The mean nearest-neighbour distance of Bi2SO2 (I4/mmm) as the share of Bi replaced by Sc is varied

The task is to find the share of Bi replaced by Sc at which Bi2SO2 (I4/mmm) has a mean nearest-neighbour distance of 2.365 Å, to within 0.010 Å, using calculations with MACE-MPA-0 in MACE. The calculations in this exercise can only be run at the following settings: 0, 25, 50, 75 and 100 %.

A first run at 75 % gives a value of 2.283 Å.

The result falls short of the target. To find out which way to move, we need a second run, at 50 %, and this one gives 2.323 Å.

The linear estimate based on the last two runs is about 24 %. Since 25 % is the nearest setting we have, we run there and find 2.367 Å.

Since the value now falls within the tolerance, no further runs are needed, and the search finishes after three runs.